Which pressure brings the lattice parameter c of CoNi2RuSi8 (R-3m) to 37.6943 Å? We accept results within 0.0300 Å. Each run is done with CP2K 2026.2 at the PBEsol level. The list of possible settings is fixed: 0, 3, 6, 9 and 12 GPa. Runs at other settings are not possible.

Starting point: 0 GPa. This gives 38.0400 Å. The last result is too high. The relevant physics is that pressure usually shortens the lattice parameters. 3 GPa lies on the side this suggests. Its result is 37.8507 Å. A straight line through the last two points hits the target near 5.5 GPa. Running at 6 GPa, the closest setting, gives 37.6786 Å. This value is close enough to the target of 37.6943 Å. The search took three runs.